How the biaxial strain in the (001) plane must be set to reach the wanted mean nearest-neighbour distance in PtRu (P4/mmm)

Problem: at which biaxial strain in the (001) plane does the mean nearest-neighbour distance of PtRu (P4/mmm) reach 2.713 Å, to within 0.003 Å? This is answered by calculations with r2SCAN in VASP. We may carry out runs at -1.6, -0.8, 0, +0.8 and +1.6 % and at no intermediate or additional settings.

A first calculation at +1.6 % yields 2.738 Å.
The current result is too high. Given that stretching a crystal usually moves its atoms apart, 0 % is the sensible next choice, and it yields 2.714 Å.
This is within the tolerance of the target, so the search ends here.